Which of 10 crystals of space group I-4 has a band gap of 2.887 eV, within 0.200 eV? We calculate the band gap with HSE06@PBE in GPAW, one candidate at a time. A prior relaxation with PBE supplies the structures used here. For every candidate, the mean atomic mass is known in advance:

```
candidate   mean atomic mass (u)
Ga2CdSe4                      81
CsLiWO4                       55
Al5AsP4                       33
GaAuGeSe4                     94
Hf5GeN8                       77
Li2CdSiTe4                    83
InPS4                         46
K2ZnSiSe4                     61
Li2CdSiS4                     35
Al4As3PO16                    26
```

Among crystals of space group I-4, earlier results show that a higher mean atomic mass mostly goes with a smaller band gap. This guides the choice. The search begins with CsLiWO4, whose band gap is 6.179 eV. Since the value is too high, we choose GaAuGeSe4, whose mean atomic mass is higher at 94 u. Its result is 1.247 eV. The linear estimate from the last two results is a mean atomic mass of about 81 u. The nearest remaining candidate is Ga2CdSe4, at 81 u, which gives 2.099 eV. The result stays under the target. The next candidate, Hf5GeN8, has a lower mean atomic mass (77 u) and gives 2.968 eV. That is within the tolerance, so this crystal is the one sought. The search stops here.